The aim is the share of Ga replaced by Tl giving GaCuSe2 (I-42d) a gap between filled and empty levels of 1.366 eV, within 0.030 eV, found by HSE06 calculations in VASP 6.6.1. All structures are those obtained by prior relaxation with r2SCAN. Results are available solely for 0, 6.25, 10 and 25 %.

The search starts at 10 %, with 1.191 eV. The result falls short of the target, and a single run fixes no direction, so a trial at 25 % is made, giving 0.825 eV.

A straight line through the last two runs reaches the target at about 2.8 %, and the nearest available setting, 0 %, gives 1.370 eV. This meets the target within the tolerance and concludes the search.

A complete list of the runs, in the order made, follows.

| share replaced (%) | gap between filled and empty levels (eV) |
|---|---|
| 10 | 1.191 |
| 25 | 0.825 |
| 0 | 1.370 |